**Finding the biaxial strain in the (001) plane at which BaTiO3 (P4mm) reaches a wanted density**

This search targets a density of 6.004 g/cm³ (within 0.009 g/cm³) for BaTiO3 (P4mm), varying the biaxial strain in the (001) plane. All runs use PBEsol in VASP. Runs can be performed at -2, -1, 0, +1 and +2 %, but not at any intermediate setting.

We start at 0 %, which gives 6.119 g/cm³. So far the value is too high. We know that stretching a crystal usually lowers its density, so the search continues with +1 % and obtains 6.068 g/cm³. By a linear estimate the target lies near +2.3 %. The nearest setting we can use is +2 %, which gives 6.008 g/cm³. That result meets the target of 6.004 g/cm³ within the tolerance, and we stop after three runs.

Below is a summary of every run so far, listed in the order they were done.

| strain (%) | density (g/cm³) |
|---|---|
| 0 | 6.119 |
| 1 | 6.068 |
| 2 | 6.008 |